Here we search for the share of F replaced by H that gives LiF (rock salt) a density of 1.730 g/cm³, within 0.090 g/cm³. Each run is a calculation with PBEsol in VASP. For this question, the runs are limited to 0, 33.3, 50, 83.3 and 100 %. Other settings cannot be computed here.

For a start, we try 83.3 %, which gives 1.143 g/cm³. Since the value is too low and we do not yet know which way to go, we add a run at 50 %, which gives 1.753 g/cm³. This falls within the tolerance, so the search is finished. Between the runs, the value should pass 1.730 g/cm³ at about 51.3 %, if we interpolate.